## A search among crystals of four elements for a chosen elastic constant C11

The task: among 11 crystals of four elements, find one with an elastic constant C11 of 79.93 GPa, within 9.00 GPa. Each candidate is calculated in turn with MACE-MPA-0 in MACE. Below is the mean nearest-neighbour distance of each candidate, taken from earlier calculations.

| candidate | mean nearest-neighbour distance (Å) |
|---|---|
| Al3CoNiRu (P4mm) | 2.5130 |
| InCu3Au3Sn5 (P3m1) | 2.7028 |
| Ba2PdPbO4 (I4/mmm) | 2.3197 |
| Mg3ZnSi2O8 (R-3m) | 1.8005 |
| Cs2ScInH6 (Fm-3m) | 2.3311 |
| AlNi2AgTe4 (I-42m) | 2.5592 |
| MgGa4CdO8 (F-43m) | 2.0268 |
| CrCoTeSe (P3m1) | 2.5987 |
| MgHfAl2O6 (P-3m1) | 1.9091 |
| Ca2ScAuO4 (P4/mmm) | 2.2216 |
| Sr3Nb2SnO9 (P4/mmm) | 2.2111 |

We can use a trend here. Earlier results for crystals of four elements show that the elastic constant C11 is mostly lower where the mean nearest-neighbour distance is larger. This points to the next candidate.

For Mg3ZnSi2O8, the first candidate, the calculation gives 295.87 GPa. Too high. We move to a larger mean nearest-neighbour distance and pick AlNi2AgTe4 (2.5592 Å). The result is 74.22 GPa. It meets the tolerance. This crystal is the answer, found after two runs.